### Selection from crystals that contain cobalt by density

The density is calculated with PET-OMat-S in UPET for one candidate at a time, until one of 12 crystals that contain cobalt gives 5.9 g/cm³ within 0.2 g/cm³. The following table gives the mean atomic mass of each candidate, known in advance.

```
candidate	mean atomic mass (u)
Co3PdPt2O6 (C2/m)	64.1
Al2CoNi (Pmc2_1)	42.9
Mn2Fe2Co (C2/m)	56.1
Co2Pd2BiSbAs2 (Pmm2)	101.4
Al4Co4NiRu (P4/mmm)	50.3
HfCoSi4 (Amm2)	58.3
CoPdB (Ima2)	58.7
CoIr3 (Cmmm)	158.9
CoSb2 (Pa-3)	100.8
TiNbAl2Co8 (P3m1)	55.5
Fe2Co7Pd (P3m1)	63.1
Al2Co (antifluorite)	37.6
```

In choosing among the candidates, use is made of the observation that, for crystals that contain cobalt, a higher mean atomic mass mostly goes with a higher density.

1. First, Co2Pd2BiSbAs2 is calculated. Its density is 9.4 g/cm³.
2. Too high. A lower mean atomic mass is chosen next, that of Co3PdPt2O6 (64.1 u), which yields 10.2 g/cm³.
3. The result for Co3PdPt2O6 moved away from the target, against the rule of thumb, so the mean atomic mass is not all that counts. The search is continued. Since the value is too high, Al2Co is calculated next for its lower mean atomic mass of 37.6 u. The result is 4.1 g/cm³.
4. A straight line through the last two points meets the target at a mean atomic mass of about 45.4 u. The nearest remaining crystal is Al2CoNi (42.9 u), which gives 5.9 g/cm³.

The search among the crystals ends here, since this one fulfils the condition.